The aim was to find which of 10 crystals that contain calcium had a longitudinal speed of sound of 5.093 km/s, within 0.200 km/s. The longitudinal speed of sound was calculated for one candidate at a time with r2SCAN in the unnamed plane-wave code.

For all candidates, the mean atomic mass was known beforehand:

| candidate | mean atomic mass (u) |
|---|---|
| SrCaTi2O6 (Fm-3m) | 32 |
| Ca3GeAs (Pm-3m) | 54 |
| CaMgGe (half-Heusler) | 46 |
| CaB6 (Pm-3m) | 15 |
| Ba2SrCaLi4Bi4 (C2/m) | 106 |
| Ca3VO4 (Pm-3m) | 29 |
| Ca3La3Pb2 (R-3m) | 119 |
| Ca2Ge (antifluorite) | 51 |
| Ca2In2O5 (C2/c) | 43 |
| BaCaSn2O6 (P4/mmm) | 51 |

For crystals that contain calcium, earlier results indicated that the longitudinal speed of sound was mostly lower when the mean atomic mass was higher. Candidates were picked on that basis.

1. For CaB6, the first candidate, the result was 10.619 km/s.
2. Above target, so the search moved to a higher mean atomic mass: Ba2SrCaLi4Bi4 (106 u) gave 3.298 km/s.
3. Since the value fell short of the target, Ca3GeAs was chosen for its lower mean atomic mass of 54 u. Its result was 4.844 km/s.
4. From the last two points, a straight line gave about 46 u for the mean atomic mass at the target. CaMgGe, with 46 u, was nearest among those left and gave 5.445 km/s.
5. Too high. A higher mean atomic mass was sought, and Ca2Ge, at 51 u, gave 5.190 km/s.

This crystal met the target, so the search stopped here.